Among 11 films that contain arsenic, the aim is one with an electron affinity of 4.586 eV, give or take 0.050 eV. The electron affinity is calculated with r2SCAN in VASP 6.6.1 for one candidate after another. Structural relaxation was done beforehand, with PBEsol. Earlier calculations already give the band gap of each candidate, as the table shows.

```json
[
  {"candidate": "Ga2In2SbAsN2(11-20)", "crystal structure": "–", "film": "7 Å, Sb at the surface", "band gap (eV)": 0.232},
  {"candidate": "AlGaInAs3(010)", "crystal structure": "Imm2", "film": "8.2 Å", "band gap (eV)": 1.268},
  {"candidate": "Ga5SbAs4(11-20)", "crystal structure": "R3m", "film": "6.1 Å", "band gap (eV)": 0.370},
  {"candidate": "Ga2In3AsP4(010)", "crystal structure": "Imm2", "film": "6.1 Å", "band gap (eV)": 0.300},
  {"candidate": "Rh4SbAs3Te4(001)", "crystal structure": "–", "film": "12 Å, Sb at the surface", "band gap (eV)": 0.306},
  {"candidate": "AlGaSbAs(11-20)", "crystal structure": "R3m", "film": "4.2 Å", "band gap (eV)": 1.752},
  {"candidate": "GaIn4Sb3As2(11-20)", "crystal structure": "R3m", "film": "8.9 Å", "band gap (eV)": 1.080},
  {"candidate": "AlIn4As5(100)", "crystal structure": "I-4m2", "film": "6.4 Å", "band gap (eV)": 0.520},
  {"candidate": "GaInBiAs(11-20)", "crystal structure": "R3m", "film": "4.4 Å", "band gap (eV)": 1.280},
  {"candidate": "Al2In3Sb4As(11-20)", "crystal structure": "R3m", "film": "4.4 Å", "band gap (eV)": 1.565},
  {"candidate": "Sr2Zn2BiAsF2(100)", "crystal structure": "–", "film": "8 Å, Bi at the surface", "band gap (eV)": 0.327}
]
```

Previous results offer a hint for films that contain arsenic: where the band gap is larger, the electron affinity is mostly smaller.

The search starts with Al2In3Sb4As(11-20), which gives 3.665 eV. Below the target, then. Next in line is AlIn4As5(100), chosen for its smaller band gap of 0.520 eV, and it gives 4.627 eV. This is the crystal the search was looking for, found after two runs.